A band gap of 0.97 eV, within 0.07 eV, is sought among 11 crystals that contain arsenic. Candidates are calculated one after another with MS2 in VASP. Before the calculations, all structures were relaxed with PBE. For all candidates, the mean atomic mass is known in advance. The values are as follows.

\begin{tabular}{lr}
\hline
candidate & mean atomic mass (u) \\
\hline
CdAs2O6 (P-31m) & 40 \\
FeAs2 (Pnnm) & 69 \\
Ga4Sb3As (Cm) & 90 \\
BaPd2As2 (C2/m) & 100 \\
Al3InAs4 (R3m) & 62 \\
CaInAs (P-62m) & 77 \\
Al4In2As5P (Cm) & 62 \\
Al4As3P (Pmm2) & 45 \\
ScAl2As3 (P-6m2) & 54 \\
Al12Sb2As9P (Pm) & 53 \\
NiHgAsBr (P3m1) & 104 \\
\hline
\end{tabular}

Among crystals that contain arsenic, a higher mean atomic mass mostly goes with a smaller band gap, according to earlier results. The search made use of this.

The first calculation, for ScAl2As3, gives 0.00 eV. This is too low. A crystal with a lower mean atomic mass is next. This is CdAs2O6, with a mean atomic mass of 40 u. It gives 2.19 eV. By a linear estimate, the target lies at a mean atomic mass of about 48 u. The nearest candidate left is Al4As3P (45 u). It gives 1.70 eV. A linear estimate from the last two results gives a mean atomic mass of about 52 u. The closest remaining crystal is Al12Sb2As9P, at 53 u. Its result is 1.58 eV. Of the values computed in four runs, the one for Al12Sb2As9P (1.58 eV) came closest. By those results and the search rule, the wanted crystal should have a mean atomic mass between 53 u and 54 u. No untried candidate falls there, so the search ends without a result.